At which pressure does K2Se (antifluorite) attain a minimum direct gap of 2.72 eV, within 0.05 eV? PBEsol calculations in Quantum ESPRESSO address this. We considered exclusively the values 0, 1, 2 and 4 GPa.

The first run, at 2 GPa, gives 2.58 eV. This is too low, and one run does not indicate the direction, so a second run at 1 GPa follows. It gives 2.45 eV.

A straight line through the last two runs reaches the target near 3.1 GPa. The nearest available setting, 4 GPa, gives 2.81 eV. For the target of 2.72 eV, the two neighbouring settings 2 GPa and 4 GPa give results on either side, both outside the tolerance. Closest among them is 4 GPa, with 2.81 eV. Drawing a straight line between the two results gives about 3.2 GPa.